At which strain along [001] under uniaxial stress does NiCuPd2Sn4 (C2/m) have a volume per atom of 18.969 Å³? Tolerance 0.009 Å³. Runs use r2SCAN in the unnamed code. We can compute at -2.4, -1.2, 0, +1.2 and +2.4 % and at no other settings.

At 0 % the value is 18.922 Å³.

+2.4 % is next, because stretching a crystal usually gives it more volume and the value so far is too low. It gives 19.009 Å³.

A line through the last two points hits the target near +1.3 %. Closest option is +1.2 %. Got 18.967 Å³.

The result is within the tolerance. The search is finished after three runs.